The task is to find the biaxial strain in the (0001) plane at which TiS2 (CdI2 type) has a mean nearest-neighbour distance of 2.4217 Å, within 0.0020 Å. I use PBE+D3(BJ) calculations in GPAW for it. Keep in mind that the setup allows -1.5, 0, +1.5 and +3 % and nothing else.

My first run is at -1.5 %. It gives 2.3995 Å.

So far the value comes out too low. I choose +1.5 % next because stretching a crystal usually moves its atoms apart, and it gives 2.4215 Å.

It falls within the tolerance, which ends the search after two runs.